## Finding the biaxial strain in the (001) plane at which Pb3Te2S (I4/mmm) reaches a target in-plane stress

The goal is to find the biaxial strain in the (001) plane that brings the in-plane stress of Pb3Te2S (I4/mmm) to -1.759 GPa, with a tolerance of 0.200 GPa. Each run is a PET-OMat-S calculation in UPET. You can only run the calculation at the following settings: -1.6, -0.8, +0.8 and +1.6 %.

The calculation at -0.8 % comes out at -0.883 GPa. So far the value is too high. Since more stretching needs more tensile stress, the next run uses -1.6 %, which gives -1.839 GPa. The result is within the tolerance, and the search is finished after two runs. By interpolation, the setting for exactly -1.759 GPa is about -1.533 %.